Which of the crystals with the wurtzite structure reaches a given volume per atom

This section searches 12 crystals with the wurtzite structure for a volume per atom of 22.13 Å³ within 1.00 Å³. Each candidate is calculated in turn with PBE in VASP 6.6.1.

The table below lists the known mean atomic mass of every candidate.

\begin{tabular}{lr}
\hline
candidate & mean atomic mass (u) \\
\hline
AlP & 29 \\
TaN & 97 \\
InF & 67 \\
SbP & 76 \\
GdCl & 96 \\
ZrF & 55 \\
PbB & 109 \\
BiTe & 168 \\
CdI & 120 \\
BAs & 43 \\
NbTe & 110 \\
AlO & 21 \\
\hline
\end{tabular}

Earlier results for crystals with the wurtzite structure show that those with a higher mean atomic mass mostly have a larger volume per atom. This guides the choice of candidates.

The search starts at BAs, whose volume per atom is 13.95 Å³. The result is too low. A higher mean atomic mass points to SbP, with 76 u, and the calculation gives 28.99 Å³. We continue with ZrF, whose mean atomic mass is lower at 55 u, because the last result is too high. This yields 16.09 Å³. The last two results, joined by a straight line, point to a mean atomic mass of about 65 u. Among the candidates left, InF with 67 u is nearest, and its result is 24.45 Å³. After four runs, the search ends without a match. The results so far and the rule that guides the search place the wanted crystal at a mean atomic mass between 55 u and 67 u, yet none of the untried candidates falls in this range. The closest result is that of InF, at 24.45 Å³.